The task is to find, among 10 films with (001) faces, one with an ionisation energy of 6.567 eV, give or take 0.100 eV. Each candidate is calculated in turn with PBEsol in VASP 6.6.1. Each candidate's mean nearest-neighbour distance is already known from past calculations. The table gathers them in one place.

```
candidate       crystal structure                    film  mean nearest-neighbour distance (Å)
AlGaO3(001)                  C2/m                  11.1 Å                                 1.79
LiGaO2(001)              P4_12_12                   6.4 Å                                 1.82
ScGaO3(001)                  Pnma                   7.5 Å                                 1.96
Na2S(001)                    Pnma                   4.2 Å                                 2.63
HfO2(001)                  rutile                   6.4 Å                                 1.94
NaSb(001)                  P2_1/c                  16.4 Å                                 3.03
KCl(001)                rock salt                  12.4 Å                                 3.11
SiO2(001)                  rutile                   9.4 Å                                 1.72
Te3Se2O10(001)                  –  9 Å, Se at the surface                                 1.80
Sr2PdO3(001)                 Immm                  12.7 Å                                 2.17
```

Earlier results for films with (001) faces show a pattern. Those with a larger mean nearest-neighbour distance mostly have a lower ionisation energy. That helps steer the search.

1. We start with NaSb(001). The calculation gives 3.434 eV.
2. The result falls short. We turn to a crystal with a smaller mean nearest-neighbour distance: ScGaO3(001), at 1.96 Å. Its result is 6.592 eV.

The result falls within the tolerance. This is the crystal the search set out to find.